## Matching a wanted Debye temperature among crystals of four elements

We look for a crystal among 13 crystals of four elements with a Debye temperature of 366.5 K, to within 10.0 K. Each run covers one candidate, with PET-OMAD-S in UPET 0.3.1. The volume per atom of each candidate is known from earlier calculations:

```
candidate,structure,volume per atom (Å³)
Zn3CdSeS3,P3m1,21.2
Al2GaIn3Sb6,C2,31.7
Al5Ga3As4P4,Cm,22.0
AlGa2In2N5,C222_1,12.7
LaLu2ScS6,Pmn2_1,22.2
Ta6AlSnC4,P-6m2,13.5
Al3PtRhIr,P4mm,13.6
MgZnBeTe3,P3m1,27.6
Ga5InSbAs5,P3m1,24.6
GaIn3SbN3,Pm,18.8
MgZnCdS3,C222_1,22.0
Li2HgSiSe4,Ama2,23.9
YAlGaN3,C2/m,11.0
```

Earlier results show that for crystals of four elements the volume per atom and the Debye temperature mostly move in opposite directions: a larger volume per atom, a lower Debye temperature. The choice follows this rule. The first candidate is Li2HgSiSe4, with a Debye temperature of 183.9 K. This is too low, so next is a crystal with a smaller volume per atom: Ta6AlSnC4, with 13.5 Å³. It gives 369.3 K. That matches the target of 366.5 K, so this crystal is the one sought. The search ends after two runs.